Here is the question. Which of these 11 crystals that contain aluminium has a band gap of 4.1 eV, within 0.2 eV? We calculate the band gap one candidate at a time, with PBEsol+D3(BJ) in GPAW 26.7.0. We start from what earlier calculations give us. That is the mean nearest-neighbour distance of every candidate, listed below.

| candidate | structure | mean nearest-neighbour distance (Å) |
|---|---|---|
| AlInCu2O4 | P2/m | 1.883 |
| GaAl3N4 | P-4m2 | 1.899 |
| AlHO2 | Pnnm | 1.384 |
| AlHO2 | Pmn2_1 | 1.359 |
| AlAuO2 | P6_3/mmc | 1.965 |
| Mg2AlAuTe4 | I-42m | 2.651 |
| Al2Cu | antifluorite | 2.457 |
| Al2InAs2P | I-4m2 | 2.435 |
| Al2O3 | R3m | 1.865 |
| AlGa2As3 | I-4m2 | 2.439 |
| AlBiO3 | cubic perovskite | 2.023 |

We can lean on earlier results for crystals that contain aluminium. In those, the band gap is mostly smaller where the mean nearest-neighbour distance is larger. So we pick candidates with that in mind.

The search begins with AlAuO2. Its band gap is 0.7 eV. Below target. We go to AlHO2 (Pmn2_1), with its smaller mean nearest-neighbour distance of 1.359 Å, and get 6.1 eV. That is too high. So we want a crystal whose mean nearest-neighbour distance is larger. We take Al2O3, with a mean nearest-neighbour distance of 1.865 Å. It gives 4.1 eV. That result falls inside the tolerance. The search ends here with this crystal, after three runs.